Adjusting biaxial strain in the (001) plane to reach a set density for CaPd2As2 (I4/mmm)

The density of CaPd2As2 (I4/mmm) is to be brought to 7.48 g/cm³ (tolerance 0.01 g/cm³) by varying the biaxial strain in the (001) plane. Each run uses PBEsol in VASP. Only the following settings are open for runs: -4.5, -3, -1.5 and 0 %.

The first calculation, at 0 %, yields 7.20 g/cm³. With the value too low, -3 % is taken next, since stretching a crystal usually lowers its density. Obtained: 7.39 g/cm³. A straight line through the last two runs reaches the target at about -4.4 %. Nearest available setting -4.5 %: 7.48 g/cm³. The target was 7.48 g/cm³, and this result is within tolerance. Done.